## Searching crystals that contain phosphorus for a target band gap

Among 13 crystals that contain phosphorus, which one has a band gap of 0.4 eV, within 0.1 eV? We calculate the band gap one candidate at a time with HSEsol in VASP 6.6.1. The starting point is a set of structures relaxed with r2SCAN, a different method from the one behind these results. Each candidate's mean atomic mass is already available, as listed here:

| candidate | structure | mean atomic mass (u) |
|---|---|---|
| Y3AlP4 | Pm-3m | 52.20 |
| MgBe2P2 | P-3m1 | 20.86 |
| Ta2Nb4AsP5 | Cm | 80.28 |
| Ga2AsP | P3m1 | 61.34 |
| Ga5SbAs2P2 | R3m | 68.22 |
| BaFe2P2O8 | P-1 | 33.77 |
| Al5As3P2 | Imm2 | 42.16 |
| Ga2AsP | R3m | 61.34 |
| Al2AsP | Pm | 39.96 |
| GaIn5As3P3 | P3m1 | 80.13 |
| Ga5As3P2 | Imm2 | 63.53 |
| In5SbAs2P2 | R3m | 90.77 |
| Al5SbAs2P2 | R3m | 46.85 |

We lean on earlier results for crystals that contain phosphorus here, which show that those with a higher mean atomic mass mostly have a smaller band gap.

The first candidate is Ta2Nb4AsP5, with a band gap of 0.0 eV. We're below the target, so we pick Ga5SbAs2P2, whose mean atomic mass of 68.22 u is lower. That gives 0.5 eV. So this is the crystal we were looking for.